**Search among crystals of space group P-6m2 for a set minimum direct gap**

Using CP2K with PBE+D4, candidates among 15 crystals of space group P-6m2 are calculated one by one until one has a minimum direct gap of 0.8 eV, within 0.1 eV. Each candidate already has a calculated mean nearest-neighbour distance. These are:

```
candidate  mean nearest-neighbour distance (Å)
Mg3ZnS4                                   2.43
La2Se2S                                   2.90
GaSe                                      2.46
GaInTe2                                   2.70
GaInSe2                                   2.56
Mg3ZnO4                                   2.02
InTe                                      2.83
Ga2SeS                                    2.40
Al2SeS                                    2.38
GaBPN                                     1.85
Mg2PCl                                    2.61
In2SeS                                    2.60
GaTlS2                                    2.49
AlBN2                                     1.65
GaTe                                      2.56
```

Choice of candidate uses a trend from earlier results: among crystals of space group P-6m2, those with a larger mean nearest-neighbour distance mostly have a smaller minimum direct gap. Starting with Ga2SeS, the minimum direct gap comes out at 1.0 eV. The result is above target. Next comes GaTlS2, whose mean nearest-neighbour distance is larger at 2.49 Å, and it gives 0.2 eV. Linear estimate: target at a mean nearest-neighbour distance near 2.42 Å. Of the remaining candidates, Mg3ZnS4 at 2.43 Å comes closest. Result: 1.6 eV. Since the value is too high, a crystal with a larger mean nearest-neighbour distance is chosen next. This is GaSe, with 2.46 Å, and it gives 0.8 eV. This crystal fits the target, and the search ends after four runs.